The target is a minimum direct gap of 4.544 eV ± 0.002 eV for Ta2O5 (Cmmm). The biaxial strain in the (001) plane is varied, and each setting is evaluated with HSE06@PBE in GPAW 26.7.0. The crystal structures used here had previously been relaxed with PBE. Only the settings -3, -1.5, 0, +1.5 and +3 % can be used for the runs.

Starting at 0 % gave 4.520 eV. The value falls short of the target, and with a single point the direction of change is unknown. A second calculation at -1.5 % gave 4.489 eV. Joining the last two results by a straight line puts the target at roughly +1.2 %. At +1.5 %, the nearest available setting, the result was 4.538 eV. This moved towards the target without reaching it. Continuing in the same direction, +3 % gave 4.544 eV. This is within the tolerance of the target, and the search was ended after four runs.